This entry determines, by PBEsol calculations in VASP 6.6.1, the biaxial strain in the (0001) plane at which Li2AgHF2 (P-3m1) attains a mean nearest-neighbour distance of 2.0670 Å within 0.0010 Å. Only the settings -2.25, -1.5, -0.75 and 0 % are open to calculation.

The first run, at 0 %, gives 2.0809 Å. I next try -0.75 %, because the current value is too high and stretching a crystal usually moves its atoms apart. The run gives 2.0736 Å. On a straight line through the last two runs the target lies at about -1.43 %, so I go to -1.5 %, the nearest setting on offer. It gives 2.0663 Å. This meets the target of 2.0670 Å within the tolerance, so no further run is needed.